Using PBE in VASP 6.6.1, we calculate the density of states near the Fermi level of 8 crystals that contain nickel one after another until one reaches 0.816 states/eV per atom within 0.040 states/eV per atom.

We collect the volume per atom of the candidates, taken from earlier calculations, in the following table.

| candidate | volume per atom (Å³) |
|---|---|
| MnCoNiPt (P4mm) | 12.568 |
| NiS3 (Pmmm) | 14.572 |
| NiAgPt2Si4 (Pm) | 15.131 |
| Ni5Au2 (C2/m) | 12.928 |
| TiNi (P2_1/m) | 13.803 |
| Co2NiS4 (C2/m) | 14.148 |
| CaNi2Ge2 (I4/mmm) | 16.877 |
| NiGe (zinc blende) | 18.926 |

For crystals that contain nickel, earlier results link a larger volume per atom to a lower density of states near the Fermi level in most cases, which directs the search.

The first candidate, Co2NiS4, gives 0.600 states/eV per atom.

The value falls short of the target, and we choose Ni5Au2, whose volume per atom is smaller at 12.928 Å³. It gives 1.711 states/eV per atom.

The straight line through the last two results meets the target at a volume per atom of about 13.911 Å³, so TiNi, with 13.803 Å³, comes next. It gives 0.745 states/eV per atom.

Search terminated without result. From the results so far and the search rule, the sought crystal should have a volume per atom between 12.928 Å³ and 13.803 Å³. None of the untried candidates falls in this interval. Closest value obtained: 0.745 states/eV per atom, for TiNi.